How to search films that contain aluminium for a target electron affinity

The task is to pick, from 13 films that contain aluminium, a crystal whose electron affinity is 2.981 eV, give or take 0.080 eV. Each candidate is calculated in turn with r2SCAN, using the unnamed plane-wave code. For each candidate, the mean nearest-neighbour distance is already known from earlier calculations. The table that follows lists them.

```
candidate,crystal structure,film,mean nearest-neighbour distance (Å)
AlCuO2(10-10),P6_3/mmc,7.4 Å,1.85
AlSiP3(001),Pnma,12.1 Å,2.24
SrAlGaS4(101),P4/nbm,9.2 Å,2.31
Zn7Al7P5S7N2(11-20),–,"13 Å, N at the surface",2.18
AlGa2AsP2(010),–,"12 Å, As at the surface",2.36
AlInO3(11-20),R3c,10.4 Å,1.91
Sc4AlN5(100),I4/m,13.9 Å,2.10
Sc4AlInN6(010),C2/m,14.0 Å,2.11
ZnAlNO(100),Pca2_1,5.5 Å,1.78
AlGa2P2N(010),–,"12 Å, N at the surface",2.14
GaAlAs2(110),I-42d,6.0 Å,2.44
Al2In2PN3(010),Cm,5.3 Å,1.96
Al2GaP3(11-20),P3m1,5.8 Å,2.33
```

Earlier calculations on films that contain aluminium show a trend that guides our choice: crystals of this kind with a larger mean nearest-neighbour distance mostly have a larger electron affinity.

We begin the search with SrAlGaS4(101). The result is 3.248 eV.

The result is above the target. Moving to a smaller mean nearest-neighbour distance leads to AlSiP3(001), whose mean nearest-neighbour distance is 2.24 Å. The calculation gives 4.674 eV.

The result for AlSiP3(001) does not follow the rule of thumb and moves away from the target. So we should not rely on the mean nearest-neighbour distance alone. The search continues. Since the value exceeds the target, the next candidate should have a smaller mean nearest-neighbour distance. The calculation for AlCuO2(10-10), whose mean nearest-neighbour distance is 1.85 Å, gives 3.100 eV.

The last two results define a straight line, and that line meets the target at a mean nearest-neighbour distance of about 1.82 Å. Of the remaining candidates, ZnAlNO(100), with 1.78 Å, is the best match. It gives 3.059 eV.

This falls within the tolerance, so the search is complete after four runs, and this crystal is our answer.